Crystals of space group R3m with a given minimum direct gap

This entry searches 13 crystals of space group R3m for a minimum direct gap of 2.49 eV within 0.09 eV. Each candidate is calculated in turn with PBEsol in GPAW. The table lists the formation energy of every candidate, taken from earlier calculations.

| candidate | formation energy (eV/atom) |
|---|---|
| Sn4SeS7 | -0.4376 |
| MgCdTe2 | -0.5981 |
| Al8C4S3O | -0.5948 |
| BaTiO3 | -3.1868 |
| Rb2TeI3Cl3 | -1.1506 |
| YCuSO | -1.9447 |
| AlBN2 | -1.0071 |
| LiBiTe2 | -0.3210 |
| Zr2SnPbO6 | -2.5440 |
| GeSnTeS | -0.2662 |
| PbTiO3 | -2.3585 |
| Hf2NiPtGe2 | -0.8673 |
| Al2AsP | -0.4971 |

Within crystals of space group R3m, earlier data link a higher formation energy with a smaller minimum direct gap in most cases. This guides the choice, and the rule is not applied beyond crystals of space group R3m.

First candidate: PbTiO3, giving 2.21 eV.

This is too low, so a crystal with a lower formation energy is next: Zr2SnPbO6, with -2.5440 eV/atom. It gives 2.55 eV.

The search stops here, since this crystal meets the target. Total: two runs.